Goal: the strain along the line at right angles to a shortest lattice vector under uniaxial stress that brings the minimum direct gap of ZrPtSe2S2 (single layer) to 0.81 eV, within 0.01 eV. Each run is a calculation with PBE in Quantum ESPRESSO. The setup allows runs at 0, +0.75, +1.5 and +3 %, with no settings in between or beyond these.

Starting at 0 %, the calculation gives 0.90 eV. The starting point was the extreme setting, and the value it produced was too high. Because no setting lies further out, the remaining candidates are all on one side. Running +1.5 % gives 0.85 eV.

From the last two runs, a linear estimate gives +2.70 %. The closest setting available is +3 %, and it gives 0.81 eV. This meets the target of 0.81 eV within the tolerance, which ends the search.